## A target band gap among crystals of space group C2/m

Target: a band gap of 3.694 eV, with a tolerance of 0.100 eV, from a pool of 10 crystals of space group C2/m. We calculate candidates one by one with PBEsol in GPAW 26.7.0. The atoms sit where a prior PBE relaxation put them.

This table gives the known mean atomic mass for every candidate.

| candidate | mean atomic mass (u) |
|---|---|
| Li5TaS5 | 34.2 |
| Li5TaSe5 | 55.5 |
| Zr4HfTa2N7 | 71.7 |
| Li5TaO5 | 26.9 |
| SiGe4PbN8 | 45.6 |
| Hf2In2O7 | 63.5 |
| Na2GePbS4 | 56.8 |
| NaCuO2 | 29.6 |
| MgAg2SnSe4 | 84.3 |
| Li2TaNbO6 | 38.4 |

The choice follows a trend seen for crystals of space group C2/m. Earlier results show that a higher mean atomic mass mostly comes with a smaller band gap.

The first candidate is Na2GePbS4, and its band gap comes out as 0.000 eV.

Too low, which points to a lower mean atomic mass. NaCuO2, at 29.6 u, gives 0.410 eV.

That is too low, so the next pick has a lower mean atomic mass: Li5TaO5, at 26.9 u. It gives 3.665 eV.

The search stops with this crystal, since it is the one we were looking for.